In this section, the strain along [1-100] under uniaxial stress was sought at which the transverse strain of MgZn5O6 (P3m1) reached -0.654 % to within 0.070 %. The runs were made with r2SCAN in VASP. No settings other than -2, -1, +1 and +2 % could be used for the runs.

A first run was made at -2 %. It gave 0.744 %. Because a crystal that is stretched in one direction usually shrinks across it, and the value up to this point was too high, -1 % was taken as the next setting. It yielded 0.376 %.

The last two runs, joined by a straight line, pointed to about +1.8 %. The next run was therefore made at +2 %, the nearest setting available, and gave -0.691 %. The result at +2 %, -0.691 %, was close enough to -0.654 %, and the search stopped there.